Search for the biaxial strain in the (0001) plane that yields a target minimum direct gap in Zn3TeS2 (P3m1)

The biaxial strain in the (0001) plane required for the minimum direct gap of Zn3TeS2 (P3m1) to reach 0.18 eV, within a tolerance of 0.01 eV, is located by a series of LDA runs in GPAW. Only the settings -2, -1, 0, +1 and +2 % were accessible to the calculations.

The search is started at 0 %, where 0.28 eV is obtained. As this value lies above the target and the direction of change is not yet known, a second run is performed at -1 %, giving 0.23 eV. Linear estimation based on the last two runs gives a setting of about -2.0 %. The run at -2 %, the closest available, results in 0.18 eV. The tolerance is therefore satisfied, and the search was completed after three runs.